Out of 13 films with (11-20) faces that contain selenium, we want the one with a minimum direct gap of 1.90 eV, within 0.05 eV. Candidates are calculated in turn with LDA, using CP2K. The table shows the mean nearest-neighbour distance of every candidate, taken from earlier calculations.

```
candidate           crystal structure    film  mean nearest-neighbour distance (Å)
MgZnSeS(11-20)                   P3m1   6.1 Å                               2.3435
Pb2SeS(11-20)                     R3m   6.3 Å                               2.6380
CdPbSeS(11-20)                    R3m   6.0 Å                               2.5275
SnPbTeSe(11-20)                   R3m   4.4 Å                               2.7839
Cd2HgTe2Se(11-20)                P3m1   4.5 Å                               2.6503
Zn3Cd2Se2S3(11-20)                R3m   5.9 Å                               2.3269
InAgSe2(11-20)                   P3m1   4.3 Å                               2.5078
Zn2TeSe(11-20)                   P3m1   6.2 Å                               2.4236
Ge2SnTe2Se(11-20)                P3m1   4.2 Å                               2.6880
Cd2SeS(11-20)                    P3m1   8.4 Å                               2.4965
ZnHgSe2(11-20)                    R3m  10.4 Å                               2.4494
Cd2TeSe(11-20)                    R3m   6.7 Å                               2.6256
ZnCdSe2(11-20)                   P3m1   6.2 Å                               2.4320
```

For films with (11-20) faces that contain selenium, earlier results point to a pattern: when the mean nearest-neighbour distance is larger, the minimum direct gap is mostly smaller. We choose candidates with that in mind.

1. We start with Cd2SeS(11-20): 1.67 eV.
2. Since that is too low, we choose ZnCdSe2(11-20), with a smaller mean nearest-neighbour distance of 2.4320 Å, and obtain 1.93 eV.

That matches the target 1.90 eV within the tolerance, so this is the crystal we wanted.